We now ask which of 11 crystals of space group P2 has a Debye temperature of 422.8 K, within 7.0 K, calculating the Debye temperature for one candidate at a time with MACE-MPA-0+D3(BJ) in MACE 0.3.16. Each candidate's mean nearest-neighbour distance is already available from earlier calculations, and the table below sets these values out.

| candidate | mean nearest-neighbour distance (Å) |
|---|---|
| KNa5Sb2O8 | 2.1382 |
| YScTa2O8 | 1.9720 |
| ScTa2InO8 | 1.9654 |
| La2TaNbO8 | 2.0109 |
| TaNbAl2O8 | 1.9048 |
| Y2TaNbO8 | 1.9877 |
| Hf2TiSnO8 | 2.0086 |
| HfSi2SnO8 | 1.8237 |
| Lu2TaNbO8 | 1.9747 |
| Sc2TaNbO8 | 1.9585 |
| Al8As5P3 | 2.3942 |

Our choice is guided by earlier results for crystals of space group P2, in which a larger mean nearest-neighbour distance mostly went along with a lower Debye temperature.

1. The first candidate is Sc2TaNbO8, and the calculation gives a Debye temperature of 498.5 K.
2. As the last result is too high, we pick KNa5Sb2O8, whose mean nearest-neighbour distance of 2.1382 Å is larger, and find 427.3 K.

With this result inside the tolerance, we have found the crystal we were looking for.